The question was which of 13 crystals that contain tantalum had a shear modulus of 87.7 GPa, within 4.0 GPa. We calculated the shear modulus one candidate at a time, with PET-OMat-S in UPET. The formation energy of every candidate was already known from earlier calculations. Here they are.

| candidate | structure | formation energy (eV/atom) |
|---|---|---|
| Ta2WMoSi8 | Cmm2 | −0.3966 |
| TaAs | I4_1md | −0.5251 |
| TiTaN2 | P-6m2 | −1.4415 |
| Ta3NbN4 | Imm2 | −1.1869 |
| TiTa8AlC6 | P-6m2 | −0.5800 |
| TaNb3Sb2As2 | Pmm2 | −0.3241 |
| TiTaSi2 | Pmc2_1 | −0.6178 |
| TaMo3CN | Cm | −0.2869 |
| TaNbW2CN3 | P4mm | −0.4483 |
| TaNbN | P3m1 | −0.8212 |
| TaCrP8 | C2 | −0.2795 |
| TaVC2 | R-3m | −0.5236 |
| TaMo2 | CdI2 type | −0.1098 |

We relied on a trend seen in crystals that contain tantalum. Where the formation energy was higher, the shear modulus was mostly lower. The next candidate was picked on that basis.

We started with Ta2WMoSi8. It gave 141.4 GPa. Above the target. A crystal with a higher formation energy was needed. We took TaMo2 (−0.1098 eV/atom), which gave 87.2 GPa. That was within the tolerance, so this crystal was the one sought. No more crystals were tried.